To find the share of In replaced by Ga that gives InAs (rock salt) a volume per atom of 23.180 Å³ within 0.200 Å³, I ran a series of MS-B86bl calculations with VASP. Only a fixed set of settings could be run, namely 0, 25, 50, 75 and 100 %.

A first run at 25 % resulted in 22.190 Å³. As the result was below the target and its direction of change was not yet known, I tried 50 % next and obtained 21.213 Å³. Moving in that direction increased the distance from the target, so the next setting was 0 %, on the other side. It gave 23.077 Å³. Since this value lies within the tolerance, no further runs were needed, and the search took three runs in total.